# Screening of crystals that contain germanium for a target transverse speed of sound

It is to be found which of 13 crystals that contain germanium reaches a transverse speed of sound of 4.10 km/s to within 0.10 km/s. For this, r2SCAN calculations in the unnamed plane-wave code are run on one candidate at a time.

Values of mean nearest-neighbour distance from earlier calculations are given below for each candidate.

| candidate | mean nearest-neighbour distance (Å) |
|---|---|
| Si6Ge5Sn (P31m) | 2.4005 |
| V2Mo2Si7Ge (Cm) | 2.5694 |
| RbGeI3 (cubic perovskite) | 3.1911 |
| HfGeO4 (Cmmm) | 1.9313 |
| Zn3SiGe2P6 (C2) | 2.3114 |
| SiGe2Sn (P-4m2) | 2.4862 |
| BaSrCu2Ge6 (Amm2) | 2.6723 |
| Si4Ge5Sn (I-4m2) | 2.4327 |
| Si13Ge (R3) | 2.3584 |
| Zn2Ge2Sb3P (C2) | 2.4676 |
| GeSn2C (P-4m2) | 2.3620 |
| SiGeO4 (Cmmm) | 1.8030 |
| Sc4Au4Ge3Sn (P-43m) | 2.7103 |

For crystals that contain germanium, it is known from earlier results that a larger mean nearest-neighbour distance mostly goes with a lower transverse speed of sound. Candidates are chosen with this in mind.

A first calculation was made for RbGeI3, giving 1.67 km/s.

Since the result was too low, V2Mo2Si7Ge was chosen next for its smaller mean nearest-neighbour distance of 2.5694 Å. A value of 5.20 km/s was obtained.

The linear estimate based on the last two results is a mean nearest-neighbour distance of about 2.7631 Å. Since Sc4Au4Ge3Sn, with 2.7103 Å, comes nearest among the remaining candidates, it was chosen, and 2.33 km/s was found.

Drawing a straight line through the last two results gives a mean nearest-neighbour distance of about 2.6234 Å for the target. Among those left, BaSrCu2Ge6 (2.6723 Å) is nearest, and it yielded 2.44 km/s.

The search has been concluded without a match. On the basis of the results obtained so far and the rule used to guide the search, the wanted crystal is expected to have a mean nearest-neighbour distance between 2.5694 Å and 2.6723 Å, but none of the untried candidates falls in that range. The closest result, 5.20 km/s, was obtained for V2Mo2Si7Ge.